This section describes a search among 12 films that contain sulfur for one whose electron affinity equals 3.8 eV, within 0.1 eV. Each candidate is calculated individually with LDA in GPAW. The geometries were taken from an earlier relaxation carried out with r2SCAN. Values of the band gap from earlier calculations are available for each candidate and are shown in the table below.

```
candidate	crystal structure	film	band gap (eV)
MgZn2CdS4(010)	Cm	3.9 Å	2.982
CdPbTeS(11-20)	R3m	8.4 Å	1.088
GaInS3(100)	C2/m	8.0 Å	1.299
MgS(001)	rock salt	7.8 Å	2.529
Zn2BeS3(11-20)	P3m1	5.5 Å	2.350
CdPbSeS(10-10)	P6_3mc	10.7 Å	1.343
TlBS3(010)	P2_1/c	5.9 Å	1.999
PbSO3(010)	P2_1/m	8.1 Å	2.258
Cd2HgTeS2(11-20)	P3m1	8.6 Å	1.060
GeSnSeS(11-20)	R3m	8.0 Å	0.857
Li3AlGa2Se3S3(010)	Cm	5.5 Å	1.487
HfSnS4(110)	Imma	5.2 Å	0.984
```

In earlier results for films that contain sulfur, those with a larger band gap have mostly shown a smaller electron affinity. The search makes use of this relation when selecting candidates.

For TlBS3(010), the first crystal considered, the calculation gives 2.8 eV. The value lies below the target. The search therefore moves to Cd2HgTeS2(11-20), whose band gap of 1.060 eV is smaller, and obtains 4.7 eV. On a linear estimate from the last two results, the target corresponds to a band gap of about 1.505 eV. The candidate nearest to this is Li3AlGa2Se3S3(010), at 1.487 eV, and the calculation gives 3.8 eV. This is the crystal that was sought, and the search concludes here.